Among 9 crystals that contain rhodium, a crystal is sought whose elastic constant C12 is 119 GPa, within 4 GPa. Each candidate is calculated in turn with CHGNet 0.3.0, using the chgnet package.

Earlier calculations give the mean nearest-neighbour distance of each candidate, listed below.

```
candidate	mean nearest-neighbour distance (Å)
AlRh (CsCl type)	2.603
NbRh3 (Cu3Au type)	2.764
MgRh2O4 (spinel)	2.047
LaRh3B (Pm-3m)	2.323
RhRu2 (CdI2 type)	2.663
K2NaRhF6 (Fm-3m)	2.234
CeRh3B (Pm-3m)	2.297
HfRh3B (Pm-3m)	2.235
NdRh3B (Pm-3m)	2.309
```

The choice is guided by earlier results for crystals that contain rhodium: in these, a larger mean nearest-neighbour distance mostly accompanies a higher elastic constant C12.

For the first candidate, CeRh3B, the elastic constant C12 is found to be 172 GPa. Since the result is too high, MgRh2O4 is chosen next for its smaller mean nearest-neighbour distance of 2.047 Å. The result is 119 GPa. This matches the target of 119 GPa within the tolerance, so the search is complete.